Setting pressure to obtain a target lattice parameter a for GeBi2Te2Se2 (R-3m)

The question was which pressure gave GeBi2Te2Se2 (R-3m) a lattice parameter a of 4.07 Å, within 0.01 Å. It was answered with calculations using PET-MAD-S 1.6 in UPET. The set of settings at which runs could be made was restricted to 0, 2, 4 and 6 GPa.

The search began at 2 GPa, which gave 4.13 Å. The run left the value too high. As pressure usually shortens the lattice parameters, the setting was moved to 4 GPa, and the result was 4.07 Å. This value was accepted as within the tolerance, which ended the search.